Screening crystals that contain tellurium for a target band gap

Which of 11 crystals that contain tellurium has a band gap of 2.60 eV, within 0.10 eV? The candidates are calculated one by one with r2SCAN in VASP 6.6.1.

For each candidate, the formation energy has been obtained in earlier calculations. These values are as follows.

```
candidate	structure	formation energy (eV/atom)
LaCrTeO6	P-31c	-2.401
GeTe2O6	P2_1/c	-1.382
Cd10Te8SeS	Pm	-0.583
Mn2TeSe	P4/mmm	-0.678
Pb8Te4SeS3	R-3m	-0.574
YTe	rock salt	-1.533
ZnCd2Hg3Te3Se3	Cm	-0.418
Zn3CdTe4	Pm-3m	-0.240
AgInTe2	P-42_1m	-0.221
Zn5Te3Se2	Cm	-0.661
Mg5Cd6HgTe6S6	P31m	-0.834
```

The choice is guided by earlier results for crystals that contain tellurium, in which those with a higher formation energy mostly have a smaller band gap. The search begins with Zn3CdTe4, which gives 0.00 eV. This is too low, so a crystal with a lower formation energy is taken next: YTe, whose formation energy is -1.533 eV/atom. It gives 0.00 eV. With the value too low, LaCrTeO6 is chosen next for its lower formation energy of -2.401 eV/atom. Its result is 2.54 eV. The result matches the target of 2.60 eV, so this is the crystal that was looked for.